**Tuning the electron affinity of MgCdSe2 (R3m) by thickness of a film with (11-20) faces**

To find the thickness of a film with (11-20) faces at which MgCdSe2 (R3m) had an electron affinity of 3.608 eV, within 0.020 eV, a series of r2SCAN calculations was run in VASP. Runs could be performed only at 4.3, 6.5, 8.6 and 10.8 Å.

Starting at 10.8 Å, the first result was 3.858 eV. Since the first run was at the limit of the range and gave too high a value, every remaining candidate lay on one side of it. The following run used 8.6 Å and returned 3.820 eV. Since the last step had not gone far enough, the search continued in the same direction to 4.3 Å, which gave 3.450 eV. Because the target was enclosed by the results at 4.3 Å and 8.6 Å, the next run was made in between, at 6.5 Å, giving 3.618 eV. Since this fell within the tolerance, the search stopped after four runs.

The table below collects every run from this section, in the order in which they were performed.

| thickness (Å) | electron affinity (eV) |
|---|---|
| 10.8 | 3.858 |
| 8.6 | 3.820 |
| 4.3 | 3.450 |
| 6.5 | 3.618 |